## Finding the biaxial strain in the (001) plane that gives Mg5CdO6 (C2/m) a chosen minimum direct gap

Calculations with PBE in CP2K 2026.2 seek the biaxial strain in the (001) plane at which the minimum direct gap of Mg5CdO6 (C2/m) equals 2.81 eV, within 0.01 eV. The calculations used structures relaxed beforehand with PBEsol. Runs can be made at -0.75, 0, +0.75 and +1.5 % only.

A first calculation at 0 % yields 2.96 eV.

This lies above the target. To find the direction, a run at +1.5 % follows. It yields 2.81 eV. This is close enough to the target. The search took two runs in all.